# Search among crystals that contain tantalum for a target effective hole mass

The aim is to identify which of 9 crystals that contain tantalum has an effective hole mass of 2.4 mₑ within 0.1 mₑ. Candidates are calculated one after another with PBE in GPAW 26.7.0. Relaxed structures from PBEsol served as input for the calculations reported here.

Values of band gap from earlier calculations are given for each candidate in the following table.

| candidate | band gap (eV) |
|---|---|
| TaNbGeO6 (P4_2nm) | 0.75 |
| TaCu3S4 (P-43m) | 1.91 |
| CsLiTaNbO6 (R3m) | 2.77 |
| TaSbO5 (P2/m) | 0.89 |
| TaNbAg2O6 (R3) | 1.64 |
| Y2TaNbO8 (P1) | 2.77 |
| NaLiTaNbO6 (R3) | 3.16 |
| TaCu3As2I2 (Cc) | 0.46 |
| ScTaO4 (Cmmm) | 2.62 |

Earlier results for crystals that contain tantalum show that those with a larger band gap mostly have a larger effective hole mass. This is used to guide the choice of candidates.

The calculation of Y2TaNbO8 is carried out first and gives 1.9 mₑ.

The last result falls short of the target. A candidate with a larger band gap is therefore calculated: NaLiTaNbO6 (3.16 eV), which yields 2.3 mₑ.

The search ends here, since this crystal reaches the target of 2.4 mₑ within the tolerance after two runs.